For In4Te2SeS (P3m1), the biaxial strain in the (0001) plane is varied until the minimum direct gap reaches 0.72 eV within 0.02 eV. Each run is an r2SCAN calculation in VASP. All structures were first relaxed with PBE+D3(BJ), and these relaxed structures were used here. The data set covers -1.5, -0.75, 0, +0.75 and +1.5 % and no intermediate settings.

At 0 %, the starting run gives 0.61 eV. The value is below the target. With only one run, the direction is not yet known, so -0.75 % is tried next and gives 0.71 eV. That result is close enough to 0.72 eV, and the search stops after two runs.